This memo describes a search among 10 films that contain sulfur for a crystal whose surface energy is 0.39 J/m², within 0.01 J/m². Each candidate is calculated in turn with PBE in Quantum ESPRESSO. Previous calculations provide the mean nearest-neighbour distance for all candidates, summarised here.

```
candidate,crystal structure,film,mean nearest-neighbour distance (Å)
CdS(11-20),wurtzite,8.4 Å,2.51
Cd2SeS(11-20),P3m1,4.3 Å,2.52
Zn5Se2S3(11-20),R3m,7.9 Å,2.33
PdPtS2(100),P2/m,9.2 Å,2.30
ZnCd2SeS2(11-20),P3m1,8.3 Å,2.43
Co2SbAsS2(001),P2_1,17.2 Å,2.30
Cu2SnS3(010),Cc,17.4 Å,2.32
CrAgS2(11-20),R3m,3.5 Å,2.32
Zn3TeSeS(010),Cm,6.1 Å,2.39
CdPbSeS(11-20),R3m,4.1 Å,2.59
```

Since earlier results for films that contain sulfur mostly pair a larger mean nearest-neighbour distance with a lower surface energy, the mean nearest-neighbour distance of each candidate serves as a guide to its surface energy.

1. First, ZnCd2SeS2(11-20) is calculated, giving 0.32 J/m².
2. The result is below the target. We therefore move to a crystal with a smaller mean nearest-neighbour distance, namely Zn3TeSeS(010) (2.39 Å), which gives 0.30 J/m².
3. Contrary to the rule of thumb, Zn3TeSeS(010) moved the result further from the target. This shows that the mean nearest-neighbour distance is not all that matters. We continue. Since the value is too low, the next choice is Zn5Se2S3(11-20), with a smaller mean nearest-neighbour distance of 2.33 Å. The result is 0.32 J/m².
4. Since the value is too low, the next choice is PdPtS2(100), with a smaller mean nearest-neighbour distance of 2.30 Å. The result is 0.58 J/m².
5. Since the value is too high, the next choice is Cu2SnS3(010), with a larger mean nearest-neighbour distance of 2.32 Å. The result is 0.39 J/m².

This crystal meets the requirement, and the search ends here.